### How to find the pressure that gives Si4GeC5 (R3m) a wanted volume per atom

Here we search for the pressure that gives Si4GeC5 (R3m) a volume per atom of 11.019 Å³, with a tolerance of 0.008 Å³, by running LDA calculations in CP2K 2026.2. Runs are available at 0, 0.5, 1 and 1.5 GPa and at no other settings.

Starting at 1 GPa, the calculation returns 11.065 Å³. The result is too high, and pressure lowers the volume per atom. Following that, we choose 1.5 GPa for the next run and obtain 11.020 Å³. That is within the tolerance, and no further runs are needed.